# Selecting one of the crystals that contain cadmium by its minimum direct gap

I want to find which of the 14 crystals that contain cadmium reaches a minimum direct gap of 1.48 eV, within 0.10 eV. To answer this I calculate one candidate at a time with HSE06@PBE in GPAW 26.7.0. Structural relaxation was done separately, with PBEsol, before the calculations reported here. Known values of the mean atomic mass for all candidates:

| candidate | mean atomic mass (u) |
|---|---|
| SrCd2P2 (P-3m1) | 75 |
| MgZn2CdO4 (Amm2) | 41 |
| ZnCd7Te8 (P3m1) | 117 |
| CaCd2As2 (P-3m1) | 83 |
| ZnCd2S3 (I-4m2) | 64 |
| Mg4ZnCdO6 (P-3m1) | 31 |
| Mg2Cd2Te3Se (Fmm2) | 92 |
| HfCdO3 (Cm) | 68 |
| CdBiS2Cl (Pnma) | 84 |
| BeCd2PbSe4 (Pmm2) | 95 |
| Mg2ZnCdO4 (P3m1) | 36 |
| Zn3CdO4 (Cm) | 47 |
| Zn2CdSe3 (P6_3mc) | 80 |
| ZnCdW2O8 (P2) | 56 |

Earlier results for crystals that contain cadmium show that those with a higher mean atomic mass mostly have a smaller minimum direct gap. This relation guides the choice among the candidates.

For HfCdO3, the first candidate, I get 3.88 eV. The value lies above the target, which points to a higher mean atomic mass. The next candidate is ZnCd7Te8, with 117 u, and it yields 1.46 eV. The result meets the target value 1.48 eV, so this is the crystal I was looking for.